Task: among 12 crystals that contain phosphorus, find one with a minimum direct gap of 0.56 eV, within 0.05 eV. Each candidate is calculated separately with PBEsol in VASP 6.6.1.

Known in advance is the mean atomic mass of each candidate, as listed here:

```
candidate      structure  mean atomic mass (u)
Al6GaP7            I-4m2                  32.0
Al8Sb4As3P            C2                  59.9
Al3Ga3InP7            Cm                  44.4
Ga3InB2P6          P-4m2                  44.3
Al5As4P            I-4m2                  46.6
AlIn3AsP3           P3m1                  67.4
LaPO4           I4_1/amd                  39.0
Al12BiSb4AsP6         Cm                  53.4
GaIn4AsP4             Cm                  72.8
AlGa4InAs2P4          Cm                  57.9
AlIn3As2P2          Pmm2                  72.9
Al8Ga2Sb5AsP4         C2                  58.1
```

To pick the next candidate, we use a trend seen in earlier results for crystals that contain phosphorus: a higher mean atomic mass mostly comes with a smaller minimum direct gap.

1. We start with LaPO4. Its minimum direct gap comes out as 5.03 eV.
2. Too high. A higher mean atomic mass is needed, so AlIn3As2P2 (72.9 u) is next, giving 0.53 eV.

That is within the tolerance, so this crystal is the answer, found after two runs.